**Which pressure gives FeC5O5 (C2/c) the wanted lattice parameter a**

This search looks for the pressure at which the lattice parameter a of FeC5O5 (C2/c) comes to 11.2803 Å, within 0.0300 Å, using rVV10 in the unnamed code. For this question, the workflow performs runs at 0, 1, 2 and 3 GPa and at no intermediate setting.

The search begins at 0 GPa, with a result of 11.5247 Å. The current result is too high, and pressure usually shortens the lattice parameters. The next run therefore uses 2 GPa and yields 11.1347 Å. From a linear estimate on the last two points, the target lies at about 1.3 GPa. The run at the nearest setting, 1 GPa, gives 11.2826 Å. This value falls within the tolerance, and the search concludes.